Selecting a crystal from crystals of space group C2/m by its density of states near the Fermi level

The aim is to find which of 10 crystals of space group C2/m has a density of states near the Fermi level of 0.335 states/eV per atom, within 0.020 states/eV per atom. The density of states near the Fermi level is calculated for one candidate at a time, with TPSS in VASP. The geometries used here come from an earlier relaxation with r2SCAN. The mean atomic mass of each candidate is already known and listed below.

```
candidate,mean atomic mass (u)
ZrTi3N4,36
ZrNb3N4,53
In2Pd3Bi2,138
Hf4CdPt,170
AgAu3Pd2,152
Pt2W3Si4,117
Ta2Nb3C5,70
HfTi3C4,46
AlCu,45
Pd2W3Si4,97
```

Within crystals of space group C2/m, earlier results show a trend. Those whose mean atomic mass is higher mostly have a density of states near the Fermi level that is higher. This trend guides which candidate is taken next. The search starts with ZrNb3N4, which gives 0.313 states/eV per atom. Since the result is too low, Ta2Nb3C5 is chosen next for its higher mean atomic mass of 70 u. It yields 0.325 states/eV per atom. Ta2Nb3C5 gives 0.325 states/eV per atom, which meets the target. In total, two runs were needed.